We look for the biaxial strain in the (100) plane at which SnO2 (rutile) has a maximum zone-centre phonon frequency without LO shift of 727 cm⁻¹. A difference of 1 cm⁻¹ is allowed. The runs use PET-OMAD-S+D3(BJ) in UPET 0.3.1. The choice is limited to 0, +1, +2 and +3 %. A run at a setting in between is not possible.

The first run, at +1 %, gives 735 cm⁻¹. The value is too high. We do not yet know the direction, so a second run is made at +3 %. The result is 719 cm⁻¹. By a straight line through the last two runs, the target lies near +2.0 %. The nearest setting is +2 %. It yields 727 cm⁻¹. This is close enough to 727 cm⁻¹. The search ends after three runs.